Screening of crystals that contain lutetium for a set elastic constant C12

Which of 14 crystals that contain lutetium has an elastic constant C12 of 112 GPa, within 4 GPa? The elastic constant C12 is calculated with MACE-MPA-0 in MACE 0.3.16, one candidate at a time. Values of the formation energy from earlier calculations are collected below for all candidates.

| candidate | structure | formation energy (eV/atom) |
|---|---|---|
| Lu2YSc3O9 | P3m1 | -3.633 |
| RbLuSO | R3m | -2.272 |
| LuAl2BO6 | R32 | -2.808 |
| Lu2CdS4 | spinel | -1.688 |
| LuYS3 | R32 | -2.071 |
| CsLuBr2Cl2 | R3m | -2.051 |
| LuGaO3 | cubic perovskite | -2.482 |
| LuYSc2O6 | R3 | -3.693 |
| LuScO3 | R3m | -3.714 |
| Lu2BiAs | R-3m | -1.088 |
| LaLuAl2O6 | P4/mmm | -3.373 |
| LaLuBiAs | R3m | -1.182 |
| Lu2BiSb | R-3m | -0.880 |
| LuYCu6 | R-3m | -0.173 |

Among crystals that contain lutetium, a higher formation energy has mostly gone with a lower elastic constant C12 in earlier results. The search uses this as a guide. For the first candidate, Lu2BiSb, the result is 32 GPa. Since the result is too low, LuGaO3 is chosen for its lower formation energy (-2.482 eV/atom). It gives 126 GPa. The last two results, joined by a straight line, suggest a formation energy near -2.243 eV/atom. Next is RbLuSO (-2.272 eV/atom), the closest remaining, with 48 GPa. Across three runs, the search did not find the wanted crystal. Going by the results and the guiding rule, its formation energy ought to be between -2.482 eV/atom and -2.272 eV/atom. None of the untried candidates is in that range. The closest result came from LuGaO3, at 126 GPa.